Using VASP 6.6.1 with PBE, we vary the share of Si replaced by Ge for Al8Si3C3 (Cm) until its formation energy comes to 0.131 eV/atom, within 0.002 eV/atom. Only the settings 0, 33.3, 66.7 and 100 % can be computed, and the search is restricted to them.

We start at 0 % and obtain 0.150 eV/atom.

Run one was made at the edge of the available settings. Its value was too high, which leaves settings on one side only. Setting 33.3 % comes next and gives 0.131 eV/atom.

That meets the target of 0.131 eV/atom within the tolerance. The search ends after two runs.